# Share of Te replaced by S and the volume per atom of Zn4Te3Se (P-43m)

The target is a volume per atom of 22.098 Å³ for Zn4Te3Se (P-43m), within 0.300 Å³. To find the share of Te replaced by S that gives it, runs with PBEsol+D3(BJ) in SIESTA were made. Only the following settings are available for the runs: 0, 33.3, 66.7 and 100 %.

A first run at 100 % results in 19.916 Å³. A value that is too low, from a first run at an extreme setting, leaves settings on one side only. Next in line was 33.3 %, which gave 24.173 Å³. From a linear estimate through the last two runs, the target lies at about 66 %. The closest setting, 66.7 %, gives 21.994 Å³. With this, the search is complete after three runs.

Below, the runs appear in the sequence in which they were carried out.

| share replaced (%) | volume per atom (Å³) |
|---|---|
| 100 | 19.916 |
| 33.3 | 24.173 |
| 66.7 | 21.994 |